## Following the density of Ga2O3 (C2/m) as the share of Ga replaced by Al changes, up to the target value

The question here is at which share of Ga replaced by Al the density of Ga2O3 (C2/m) reaches 5.9 g/cm³, within 0.1 g/cm³, and we answer it with PBEsol calculations in Quantum ESPRESSO. Now, runs can be done at 0, 25, 50, 75 and 100 %, but not at any other setting.

First we try 100 %. That gives 3.6 g/cm³. An extreme setting was tried first, and its value is too low. The search therefore moves to the remaining side, starting with 50 %, which yields 4.8 g/cm³. The linear estimate from the last two runs is about 4 %. We take 0 %, as close as we can get, which gives 5.9 g/cm³. That is within the tolerance of the target, so the search stops here.